### Setting the band gap of Al2AsP (P-4m2) through the shear strain between [001] and [110]

Calculations with G0W0@PBE, carried out in VASP, are used to find the shear strain between [001] and [110] at which Al2AsP (P-4m2) has a band gap of 1.88 eV, to within 0.01 eV. The crystal structures had previously been relaxed with PBE. At settings other than 0, +1.5, +3 and +4.5 %, no runs could be done.

At +1.5 %, the first calculation yields 2.07 eV. As the value is too high and its dependence on the setting is not yet known, a second calculation is performed at +4.5 %. It yields 1.88 eV. With this value the tolerance is met, and the search is complete.